### Searching over the biaxial strain in the (110) plane to reach a target density for GaN (rock salt)

The task was to find the biaxial strain in the (110) plane that brought the density of GaN (rock salt) to 7.53 g/cm³, within 0.02 g/cm³. Each run was a PBEsol calculation done in ABINIT. We restricted ourselves to -1.5, -0.75, 0, +0.75 and +1.5 %, because no calculations could be carried out at any other setting.

At -1.5 %, the first calculation gave 7.56 g/cm³.

At this point the value was too high. We knew that stretching a crystal usually lowers its density, so we chose 0 % as the next setting, on the side that this pointed to. It gave 7.39 g/cm³.

With the target between the results at -1.5 % and 0 %, we chose -0.75 % as the next setting. It gave 7.48 g/cm³.

Neither -1.5 % nor -0.75 % gave a result within the tolerance, although the target of 7.53 g/cm³ fell between them, and no setting lay between these two. The best we could do was -1.5 %, at 7.56 g/cm³. Drawing a straight line between the two results, we estimated that the target would be reached at about -1.22 %.